### Finding a given change in volume per atom within sodium-doped crystals

One at a time, 15 sodium-doped crystals are calculated with PBE in VASP 6.6.1 until one reaches a change in volume per atom of −1.243 %, within 0.200 %.

The table lists the distance to the site's neighbours for each candidate, taken from earlier calculations.

```
candidate   crystal structure                      defect  mean distance to neighbours (Å)
RbKH2                    R-3m  Na-doped, cell of 28 atoms                           2.7176
LiNbO3                    R3c  Na-doped, cell of 40 atoms                           2.3310
BaCaNb2O6                P4mm  Na-doped, cell of 40 atoms                           2.6875
ZrHfTi2N4                P2/m  Na-doped, cell of 32 atoms                           2.3038
BaTi2As2O              P4/mmm  Na-doped, cell of 24 atoms                           3.8328
Rb2Hf2O5               P4/mmm  Na-doped, cell of 36 atoms                           3.1919
Sr2LaFeO6                 R-3  Na-doped, cell of 30 atoms                           2.5521
K2LiAlH6                 R-3m  Na-doped, cell of 40 atoms                           2.2116
ZrFePdSi2               I-4m2  Na-doped, cell of 25 atoms                           3.0796
LiCuO                  I4/mmm  Na-doped, cell of 36 atoms                           2.2823
Ba2MgB6O12                R-3  Na-doped, cell of 42 atoms                           2.8903
Li5PCl2                  P2/m  Na-doped, cell of 32 atoms                           2.7382
Li16Nb2N8O                R-3  Na-doped, cell of 27 atoms                           2.4635
SrMgF4                 Cmc2_1  Na-doped, cell of 24 atoms                           2.2481
Mg4ZrN4                 P-43m  Na-doped, cell of 36 atoms                           2.2559
```

Among sodium-doped crystals, earlier results link a larger distance to the site's neighbours to a smaller change in volume per atom in most cases. The search uses this.

The search starts with Na-doped Mg4ZrN4, which gives 1.024 %. Above the target. Next is Na-doped Li5PCl2, whose distance to the site's neighbours is larger at 2.7382 Å, giving 2.468 %. Against the rule of thumb, Na-doped Li5PCl2 lands further from the target. The distance to the site's neighbours alone does not decide the outcome, and the search continues. A larger distance to the site's neighbours should lower the result, so Na-doped BaTi2As2O (3.8328 Å) follows and gives −1.382 %. Na-doped BaTi2As2O meets the target with −1.382 %, after three runs.